We searched among 10 crystals of space group R-3 that contain oxygen for one with a density of 5.77 g/cm³, within 0.10 g/cm³, calculating the density with r2SCAN+D3(BJ) in the unnamed code for one candidate at a time.

The table below gives the known mean atomic mass for every candidate.

| candidate | mean atomic mass (u) |
|---|---|
| KNbO3 | 36.0 |
| Al3GaO6 | 24.7 |
| LiSbO3 | 35.3 |
| La2MgSiO6 | 42.6 |
| MgHfO3 | 50.2 |
| LiNbO3 | 29.6 |
| MgSnO3 | 38.2 |
| Al2O3 | 20.4 |
| ScGa3O6 | 35.0 |
| NaNbO3 | 32.8 |

For crystals of space group R-3 that contain oxygen, a higher mean atomic mass has mostly been found alongside a higher density in earlier results, which informed the order in which candidates were examined. We began with NaNbO3, for which the calculation yields 4.32 g/cm³. The value falls short of the target, and we therefore selected La2MgSiO6, whose mean atomic mass of 42.6 u is higher. Its calculation gives 6.47 g/cm³. A straight line through the last two results puts the target at a mean atomic mass of about 39.4 u. Of the candidates left, MgSnO3 comes nearest, with 38.2 u. It gives 5.68 g/cm³. Its value matches the target of 5.77 g/cm³ within the tolerance, so this is the crystal that was sought.